**Point defects in crystals that contain arsenic: screening for a target change in volume per atom**

We search 10 point defects in crystals that contain arsenic for one with a change in volume per atom of 2.5 %, within 0.2 %, and calculate the change in volume per atom with PBE in SIESTA 5.4.2 for one candidate at a time. For each candidate, the distance to the site's neighbours is already known from earlier calculations:

| candidate | crystal structure | defect | mean distance to neighbours (Å) |
|---|---|---|---|
| Ga4As3P | Cm | 6.25% Si | 2.436 |
| GaIn2As3 | I-4m2 | 10% Sn | 2.706 |
| Ga3InSb2As2 | R3m | 12.5% N | 2.229 |
| AlGaAsN | P3m1 | 25% C | 1.995 |
| LaZn2AlAs | P4/nmm | 25% Cd | 2.691 |
| Ga3Sb2As | P3m1 | Ge-doped, cell of 24 atoms | 2.519 |
| Rb2Ca2SbAs | P4mm | 25% Ba, +1.5% biaxial strain in the (001) plane | 4.075 |
| GaIn2SbAs2 | P3m1 | 25% Sn | 2.738 |
| In5AsP4 | I-4m2 | 20% Cd | 2.605 |
| In6SbAs5 | P3m1 | 16.7% Cd | 2.707 |

For point defects in crystals that contain arsenic, earlier results show that the change in volume per atom mostly rises with the distance to the site's neighbours, with a larger distance to the site's neighbours giving a larger change in volume per atom. This steers the search. The first candidate is GaIn2As3 with 10% Sn, and its change in volume per atom comes out at 1.1 %. We are below the target and move to a larger distance to the site's neighbours: GaIn2SbAs2 with 25% Sn, at 2.738 Å, yields 2.4 %. The result identifies this crystal as the one sought, which completes the search.